### The pressure at which CaMgF4 (Cmc2_1) attains a prescribed minimum direct gap

For CaMgF4 (Cmc2_1), the pressure is to be found at which the minimum direct gap equals 9.310 eV within 0.040 eV. To this end, a series of calculations is performed in GPAW 26.7.0 with HSE06@PBE. Structural relaxation had been carried out beforehand with PBE, and the resulting structures were used without further change. Runs were possible at 0, 4, 8 and 16 GPa only, and the discussion below is confined to these settings.

At 0 GPa, the initial calculation yields a value of 8.902 eV. An extreme setting was chosen for the first run, and the result falls short of the target. Consequently the search is confined to one side of the range. The next run, at 8 GPa, returns 9.317 eV. This is sufficiently close to the target value of 9.310 eV, and the search ends here. Between the runs, interpolation gives about 7.87 GPa as the setting at which the value would be exactly 9.310 eV.